At which biaxial strain in the (010) plane does ScAl2GaN4 (Cm) attain a minimum direct gap of 3.04 eV (tolerance 0.02 eV)? This is addressed with PW91 calculations performed in GPAW. The calculations used structures relaxed at the PBE level. Calculations are available only at the following settings: 0, +0.8, +1.6 and +2.4 %.

The first run, at 0 %, gives 3.20 eV. An extreme setting was tried first. Its result was too high, which leaves only the settings on one side of it. Of these, +1.6 % is run next and gives 3.05 eV. As this is within tolerance of the target value, no further runs are needed.